**Finding the thickness of a film with (101) faces at which TiO2 (I4_1/amd) reaches a target ionisation energy**

Calculations with HSE06 in VASP are used to determine the thickness of a film with (101) faces at which the ionisation energy of TiO2 (I4_1/amd) equals 8.568 eV, within a tolerance of 0.020 eV. Only the settings 3.5, 7, 10.5 and 14 Å can be used in the calculations.

We begin at 3.5 Å and obtain 8.916 eV. An initial value above the target, obtained at the limit of the range, left settings on only one side to try. Next was 10.5 Å: 8.568 eV. Since this is within the tolerance, the search is complete.